Here the goal is an effective hole mass of 0.346 mₑ, to within 0.030 mₑ, and the candidates are 15 single layers. Using PBE+D3(BJ) in GPAW 26.7.0, we calculate them one at a time.

Earlier calculations already give the band gap of each candidate, as listed below.

\begin{tabular}{lr}
\hline
candidate & band gap (eV) \\
\hline
Y2Bi2Te3Se3 & 1.36 \\
ZrHf4Se10 & 0.46 \\
AuI & 1.74 \\
GeS2 & 1.43 \\
ZrPI & 1.63 \\
HgSnSe2 & 1.33 \\
SnSe2 & 0.78 \\
ScSb3Te4Se2 & 0.83 \\
AgSbP2Se6 & 1.31 \\
ZrHf2TiS8 & 0.63 \\
Pt3SnS8 & 1.32 \\
HfTiS4 & 0.38 \\
CdCl2 & 3.97 \\
Sn2SeS3 & 1.09 \\
ZnSnSe2 & 1.30 \\
\hline
\end{tabular}

Among single layers, a larger band gap has mostly gone together with a larger effective hole mass in earlier results. That helps decide which candidate to try. The first candidate is ZnSnSe2, with an effective hole mass of 0.234 mₑ. The result is below the target, so we turn to a crystal with a larger band gap, namely ZrPI (1.63 eV), which gives 0.342 mₑ. This crystal fits the target of 0.346 mₑ, and the search ends here.